This part of the report searches 9 films with (010) faces that contain copper for one with a surface energy of 2.433 J/m², within 0.050 J/m², and the surface energy of each candidate is calculated in turn with EAM in LAMMPS.

The following table summarises the mean nearest-neighbour distance of each candidate as known from earlier calculations.

```
candidate      crystal structure    film  mean nearest-neighbour distance (Å)
NiCu2(010)                  Immm   7.0 Å                               2.5050
CoCuAg(010)               P2_1/m   4.0 Å                               2.5053
CoNiCu(010)                 Imm2   5.4 Å                               2.5031
Cu3AgPt2(010)               Amm2   3.7 Å                               2.5951
CoCuAg2(010)                C2/m   6.7 Å                               2.5860
NiCu3(010)                  C2/m   7.5 Å                               2.4959
Al7Cu(010)                  Cmmm  11.5 Å                               2.6404
Co9Cu(010)                  Amm2  12.5 Å                               2.4815
Al2CuAg2(010)               Immm   3.9 Å                               2.7233
```

The choice of candidates was guided by earlier results for films with (010) faces that contain copper, which show that those with a larger mean nearest-neighbour distance mostly have a lower surface energy.

The first candidate is CoCuAg2(010), whose surface energy comes out as 1.299 J/m².

The value is below the target, so the search moves to a candidate with a smaller mean nearest-neighbour distance. This is NiCu3(010), whose mean nearest-neighbour distance is 2.4959 Å, and it gives 2.438 J/m².

As this falls within the allowed deviation from 2.433 J/m², this crystal is the one that was sought, and the search stopped here.